For SiO2 (P6_322), I want the share of Si replaced by Ge that puts the band gap at 4.39 eV, within 0.10 eV. The runs use AM05 in Quantum ESPRESSO. The geometries used here had been relaxed with PBE in advance. Only the settings 0, 25, 50, 75 and 100 % can be calculated here.

Starting at 0 %, I get 5.47 eV. At the extreme setting used first, the computed value is too high. The remaining settings lie on a single side, and 50 % is taken next. It gives 4.01 eV. The target lies between the results at 0 % and 50 %, so I try 25 %, which lies between them. It gives 4.40 eV. It meets the target of 4.39 eV within the tolerance, so I made no further runs. Between the runs, interpolation gives about 25.6 % for exactly 4.39 eV.